For 13 crystals of space group Pmm2, the question is which one has a minimum optical phonon frequency of 54.47 cm⁻¹ within 4.00 cm⁻¹. Runs use PET-OMAD-S with UPET 0.3.1, one crystal at a time.

The following values of bulk modulus come from earlier calculations on the candidates.

```json
[
  {"candidate": "ZrTaSiGe", "bulk modulus (GPa)": 139.1},
  {"candidate": "BaCaAu2Si2", "bulk modulus (GPa)": 63.2},
  {"candidate": "Ti2TaMoSi4", "bulk modulus (GPa)": 164.3},
  {"candidate": "HfTa2MoC4", "bulk modulus (GPa)": 287.8},
  {"candidate": "Al4SbAs2P", "bulk modulus (GPa)": 65.5},
  {"candidate": "Al4SbP2N", "bulk modulus (GPa)": 84.6},
  {"candidate": "ScAl2InSb4", "bulk modulus (GPa)": 46.9},
  {"candidate": "TaNb3P4", "bulk modulus (GPa)": 182.8},
  {"candidate": "TiTaGe2", "bulk modulus (GPa)": 149.4},
  {"candidate": "Zn3Ag3Sn2", "bulk modulus (GPa)": 73.9},
  {"candidate": "Ti2WMoSi4", "bulk modulus (GPa)": 176.9},
  {"candidate": "TiVGe2", "bulk modulus (GPa)": 143.3},
  {"candidate": "LaAuBiSb", "bulk modulus (GPa)": 66.6}
]
```

In earlier results for crystals of space group Pmm2, those whose bulk modulus is higher mostly have a higher minimum optical phonon frequency. The selection follows this rule, restricted to crystals of space group Pmm2. Starting with LaAuBiSb, the calculated minimum optical phonon frequency is 28.55 cm⁻¹. This is too low, so a crystal with a higher bulk modulus is next: ZrTaSiGe, with 139.1 GPa. It gives 54.01 cm⁻¹. With 54.01 cm⁻¹, ZrTaSiGe meets the target of 54.47 cm⁻¹.